## Tuning the strain normal to the plane of KFeSe2 (C2/c) through the biaxial strain in the (001) plane

To find the biaxial strain in the (001) plane at which KFeSe2 (C2/c) attains a strain normal to the plane of −0.305 %, within 0.030 %, we performed a series of PBEsol calculations with VASP 6.6.1. Since runs are possible only at -1.5, -0.75, +0.75 and +1.5 %, the answer is restricted to these values.

The search started from −1.5 %, which gives a value of 0.457 %. It is known that a crystal that is stretched in a plane usually gets thinner across it. As the current result was too high, this pointed to −0.75 % as the next setting, and the run there gave 0.226 %. A straight line through the last two results reaches the target at about +0.97 %. The nearest available setting is +0.75 %, which gives −0.238 %. The direction of the last step was correct, but its size was insufficient. A run further along, at +1.5 %, gives −0.401 %. The search ended without a suitable setting. The results for the neighbouring settings +0.75 % and +1.5 % bracket the target of −0.305 %, but neither lies within the tolerance. The closer of the two is +0.75 %, at −0.238 %, and linear interpolation between them places the target at about +1.06 %.